### The mean nearest-neighbour distance of MgAgP (Pnma) as a function of biaxial strain in the (001) plane

For MgAgP (Pnma), we need the biaxial strain in the (001) plane at which its mean nearest-neighbour distance comes to 2.548 Å within 0.002 Å. We find it with CHGNet 0.3.0+D3(BJ) runs in the chgnet package. Any run has to use one of -1.5, 0, +1.5 and +3 %.

Starting at 0 %, the calculation yields 2.572 Å.

Too high so far. To find the right direction, a second run at -1.5 % is made, giving 2.578 Å.

Turning back to the other side, a run at +1.5 % returns 2.562 Å.

A straight line through the last two runs reaches the target at about +4.1 %. The nearest available setting is +3 %, which gives 2.547 Å.

The target of 2.548 Å is thus met within the tolerance after four runs.